Aim: find the biaxial strain in the (0001) plane at which MgCO3 (R-3c) has a density of 2.96 g/cm³, within 0.01 g/cm³. Method: WC, run in SIESTA 5.4.2. No setting other than -1.5, -0.75, 0, +0.75 and +1.5 % can be run.

Starting at −1.5 %, the value comes out at 3.04 g/cm³. −0.75 % is tried next because the value so far is too high and stretching a crystal usually lowers its density. The result is 3.01 g/cm³. The last two runs, joined by a straight line, point to about +0.50 %. The run is made at +0.75 %, the nearest setting, and gives 2.96 g/cm³. The result is within the tolerance. The search is complete after three runs.

All runs described above, in the order they were made:

| strain (%) | density (g/cm³) |
|---|---|
| −1.5 | 3.04 |
| −0.75 | 3.01 |
| 0.75 | 2.96 |